Selection among crystals with the rutile structure by lattice parameter c

To identify which of 12 crystals with the rutile structure has a lattice parameter c of 3.520 Å within 0.030 Å, we compute the lattice parameter c of individual candidates sequentially with PBEsol in GPAW. The mean atomic mass of each candidate, already known, is listed below.

| candidate | mean atomic mass (u) |
|---|---|
| Hf2N | 123.7 |
| CdCl2 | 61.1 |
| RhSe2 | 87.0 |
| MgH2 | 8.8 |
| MnF2 | 31.0 |
| CdF2 | 50.1 |
| SnSe2 | 92.2 |
| PdO2 | 46.1 |
| PbH2 | 69.7 |
| PbBr2 | 122.3 |
| OsO2 | 74.1 |
| CoF2 | 32.3 |

As earlier results for crystals with the rutile structure show, candidates whose mean atomic mass is higher usually have a lattice parameter c that is larger as well. The search is steered by this trend.

We begin with RhSe2, for which the lattice parameter c comes out as 3.886 Å.

The value lies above the target. The next candidate, CdCl2, has a lower mean atomic mass of 61.1 u and gives 3.892 Å.

Contrary to the rule of thumb, CdCl2 moved the result away from the target. Evidently the mean atomic mass does not account for everything, and the search goes on. With the result too high, CoF2 is selected for its lower mean atomic mass (32.3 u). Its calculated value is 3.166 Å.

The linear estimate based on the preceding two results gives a mean atomic mass of roughly 46.3 u. We therefore calculate PdO2 (46.1 u), the closest remaining candidate, and obtain 3.165 Å.

The result for PdO2 moved away from the target, contrary to the rule of thumb, indicating that the mean atomic mass is not the only factor. The search continues. With the result too low, CdF2 is selected for its higher mean atomic mass (50.1 u). Its calculated value is 3.499 Å.

This identifies the crystal sought, and no further candidates need to be examined.